Among 15 crystals that contain tin, we looked for a crystal with a minimum direct gap of 2.5 eV, within 0.1 eV. Each candidate was calculated separately with WC in FLEUR MaX-R8.1. Structural relaxation had been carried out earlier with r2SCAN, and the relaxed structures were used as given.

The known mean atomic mass of each candidate is given below.

```
candidate,structure,mean atomic mass (u)
Hf3SnO8,Immm,65.18
ZrTiSn2O6,Fm-3m,47.25
TiSnPb2O6,Fm-3m,67.70
KSnSb,P6_3mc,93.19
Si3SnO8,C2/m,27.58
ZrSnO3,P4mm,51.59
SiGe2SnO8,P-1,35.00
SrCdSn2P4,I-4,70.17
SnC,wurtzite,65.36
TiGe2SnO6,Fm-3m,40.78
KSnP,P6_3mc,62.93
Sn3As4,P-43m,93.69
Cs2SnCl6,Fm-3m,66.36
Ca2TiSnO6,P4/mmm,34.27
TiNiSn,half-Heusler,75.09
```

Earlier results for crystals that contain tin showed that those with a higher mean atomic mass mostly had a smaller minimum direct gap, and this guided the choice of candidates.

The first candidate was KSnSb, whose minimum direct gap came out at 0.4 eV. The result was below the target, and we moved to a lower mean atomic mass with ZrTiSn2O6 (47.25 u), which gave 1.7 eV. The value fell short of the target, so the search turned to a crystal with a lower mean atomic mass, Si3SnO8 at 27.58 u. The result was 3.5 eV. A linear estimate from the last two results placed the target near a mean atomic mass of 38.51 u. The closest remaining candidate was TiGe2SnO6 (40.78 u), which gave 1.8 eV. A linear estimate based on the last two results gave a mean atomic mass of about 35.34 u. SiGe2SnO8, with 35.00 u, came nearest of the candidates left and gave 1.9 eV. Since the value was too low, the next candidate had a lower mean atomic mass. This was Ca2TiSnO6, with a mean atomic mass of 34.27 u, and it gave 2.5 eV. With this result close enough to 2.5 eV, the search among the crystals was complete.